Ge (diamond): choosing the share of Ge replaced by As to obtain a given lattice parameter a

For Ge (diamond), the aim is a lattice parameter a of 5.7210 Å, within 0.0006 Å, and the quantity to be varied is the share of Ge replaced by As. The calculations were carried out at the MACE-MPA-0 level in MACE. Calculations are, however, available only at 0, 3.12, 6.25 and 12.5 %, so the answer must be drawn from these settings alone.

A first calculation at 6.25 % produces 5.7231 Å.

The result lies above the target, but one run cannot indicate the direction to move. A second run at 12.5 % gives 5.7348 Å.

The last step went the wrong way, so the next run is at 0 %, on the other side. It gives 5.7192 Å.

Since 0 % and 6.25 % bracket the target, 3.12 %, lying between them, is tried next and yields 5.7206 Å.

This agrees with the target of 5.7210 Å to within the tolerance, and the search ends after four runs.

All the runs discussed in this section are collected below, in order of execution.

```
share replaced (%)   a (Å)
6.25                5.7231
12.5                5.7348
0                   5.7192
3.12                5.7206
```